Finding a crystal with a target elastic constant C44 among crystals that contain platinum

Among 11 crystals that contain platinum, we look for an elastic constant C44 of 26.39 GPa within 2.00 GPa, calculating one candidate after another with PET-OMat-S in UPET.

Earlier calculations give the volume per atom of each candidate:

```
candidate,volume per atom (Å³)
Au7Pt (Fm-3m),17.581
Ti6PdPt (P4/mmm),16.142
MnNi3Pt2 (P4/mmm),12.929
Al3CoAgPt (P4mm),14.326
Mg3Pt3As4 (P-43m),21.645
Ni4PdPt2 (R3m),13.110
Pt8Si3Ge (I4/mmm),16.074
Sr2MnPtO6 (P4/mmm),12.573
Co6Pt2SiGe3 (P3m1),12.735
Ga2CuPt4Re (R-3m),15.062
GdYPt2Pb2 (R3m),25.924
```

In earlier results for crystals that contain platinum, the volume per atom and the elastic constant C44 mostly moved in opposite directions, with a larger volume per atom matching a lower elastic constant C44. This informs which candidate comes next.

The first candidate is Pt8Si3Ge, and its elastic constant C44 comes out as 53.08 GPa.

Too high. The next choice is Mg3Pt3As4, whose volume per atom of 21.645 Å³ is larger, and its result is 12.05 GPa.

To raise the value, the next candidate has a smaller volume per atom. This is Au7Pt at 17.581 Å³, giving 25.29 GPa.

This crystal falls within the tolerance and is therefore the match. The search took three runs.